We looked for a maximum zone-centre phonon frequency without LO shift of 508.39 cm⁻¹, within 30.00 cm⁻¹, among 12 crystals of space group R3m. One candidate at a time was calculated with PET-OMat-S in UPET 0.3.1.

The mean nearest-neighbour distance of each candidate is known from earlier calculations and is listed below.

| candidate | mean nearest-neighbour distance (Å) |
|---|---|
| MgZnIN | 2.413 |
| TiSi4C5 | 1.907 |
| CuRuTeSe | 2.608 |
| YNbCS | 2.397 |
| Cd6HgTe7 | 2.870 |
| InAuTeSe | 2.727 |
| Ti4NiPt3Ge4 | 2.529 |
| Al4BSb2As3 | 2.432 |
| Si9Pb | 2.389 |
| Al2Ga3Sb5 | 2.693 |
| AlIn4P2N3 | 2.213 |
| Al4Ga3As2N5 | 2.065 |

Earlier results for crystals of space group R3m show that those with a larger mean nearest-neighbour distance mostly have a lower maximum zone-centre phonon frequency without LO shift. This trend guides the choice of candidates. For the first candidate, CuRuTeSe, the maximum zone-centre phonon frequency without LO shift came out as 172.56 cm⁻¹. With the result below the target, we turned to AlIn4P2N3, whose mean nearest-neighbour distance of 2.213 Å is smaller. It yielded 689.94 cm⁻¹. Drawing a straight line through the last two results gives a mean nearest-neighbour distance of about 2.352 Å for the target. We chose Si9Pb, at 2.389 Å, and obtained 489.95 cm⁻¹. The search ended with Si9Pb, which gave 489.95 cm⁻¹ and met the target of 508.39 cm⁻¹.